## Finding a crystal with a set band gap among crystals of space group Pnma that contain selenium

This section searches 10 crystals of space group Pnma that contain selenium for a band gap of 0.657 eV, within 0.030 eV. Each candidate is calculated in turn with LDA in CP2K 2026.2. The following table gives the volume per atom of each candidate. The values come from earlier calculations.

```
candidate,volume per atom (Å³)
CuPSe,18.709
FeSe,13.222
Bi2Se3,27.173
TiSe,16.487
In2Se3,28.733
SbAsSe3,24.604
As2Se3,22.941
GaSbSe3,25.925
BiSbSe3,26.622
ScSbSe3,22.812
```

For crystals of space group Pnma that contain selenium, earlier results link volume per atom and band gap. A higher value of one mostly comes with a higher value of the other. The choice of candidates follows this.

The first run is for SbAsSe3. It gives 0.214 eV. The value is below the target. The next candidate should have a larger volume per atom. In2Se3 has 28.733 Å³, and it gives 0.656 eV. This value is close enough to the target. No further crystal is checked.